At which biaxial strain in the (0001) plane does the volume per atom of CoCu (NiAs type) equal 10.865 Å³, within 0.010 Å³? The question is answered by PBEsol calculations in VASP. No settings other than 0, +0.5, +1 and +1.5 % are accessible to calculation.

A first calculation at +1.5 % gives a value of 11.090 Å³.
At this stage the result was too high. It is known that stretching a crystal usually gives it more volume. Accordingly, the search moved to +0.5 %, where the calculated value was 10.939 Å³.
Drawing a straight line through the two latest results gives about +0.01 % for the target. The run is made at 0 %, the nearest available setting, and yields 10.865 Å³.
This result lies within the tolerance, and the search ended.